**Biaxial strain in the (0001) plane as a route to a target volume per atom in Al3In3PN5 (P3m1)**

For Al3In3PN5 (P3m1), we seek the biaxial strain in the (0001) plane at which the volume per atom comes to 14.27 Å³ within 0.02 Å³, using PET-OMAD-S calculations in UPET. Calculations are available only at 0, +0.8, +1.6 and +2.4 %, so the answer must be chosen from these settings.

At 0 %, the starting point, the result is 14.03 Å³.

The value so far is too low. Since stretching a crystal usually gives it more volume, the next run uses +0.8 %, which gives 14.15 Å³.

A straight line through the last two runs reaches the target near +1.60 %. The nearest available setting, +1.6 %, gives 14.28 Å³.

This meets the target of 14.27 Å³ within the tolerance, and no further runs are needed.